Which of 11 crystals with the spinel structure has a lattice parameter a of 8.2022 Å, within 0.1000 Å? We calculated the lattice parameter a with PET-OMat-S in UPET, one candidate at a time. The known values of the mean atomic mass for the candidates are given in the following table.

```
candidate  mean atomic mass (u)
Cr2CuS4                    42.3
MgSc2S4                    34.6
MgCo2S4                    38.6
Ti2AlO4                    26.7
AlNi2O4                    29.8
Sc2CdSe4                   74.0
MgCr2Se4                   63.5
Sc2MnSe4                   65.8
Al2NiO4                    25.2
MgIn2Se4                   81.4
In2CdSe4                   94.0
```

Earlier results establish a tendency within crystals with the spinel structure: those with a higher mean atomic mass mostly have a larger lattice parameter a. The candidates were chosen with this in mind.

The first candidate, MgCr2Se4, gives a lattice parameter a of 10.7605 Å. Since the result is too high, Ti2AlO4, whose mean atomic mass is lower at 26.7 u, was calculated next, giving 8.3610 Å. The value lies above the target. The next candidate, Al2NiO4, has a lower mean atomic mass of 25.2 u and gives 8.1692 Å. As this value matches the target within the tolerance, the search ends with this crystal, after three runs in total.